Calculations with PET-OMat-S in UPET were used to determine at which biaxial strain in the (001) plane the volume per atom of ZrTiO4 (Pmn2_1) came to 11.83 Å³, within 0.01 Å³. Only the settings -1.5, -1, -0.5 and 0 % were available for the runs.

The first run, at 0 %, gave 11.88 Å³.

Because stretching a crystal usually gives it more volume, and the value obtained so far was too high, the appropriate next setting was −1 %. It gave 11.79 Å³.

A linear estimate from the last two runs put the target at about −0.56 %, so the next run was made at the nearest available setting, −0.5 %. It gave 11.83 Å³.

The result lay within the tolerance of the target, so the search for 11.83 Å³ was complete after three runs.